Calculations with LDA in VASP 6.6.1 are used to find at which biaxial strain in its plane the band gap of GeSnSeS (single layer) equals 0.84 eV, within 0.02 eV. Calculations are available only at 0, +1, +2 and +4 %.

The search begins at +4 %, which gives 1.27 eV. At the first setting, which lies at the edge of the range, the value was too high. The search continues on the only side left, with +2 %, and the result is 1.03 eV. The last two runs, joined by a straight line, point to about +0.4 %. The nearest setting on offer is 0 %. It gives 0.84 eV. This meets the target of 0.84 eV within the tolerance, which ends the search.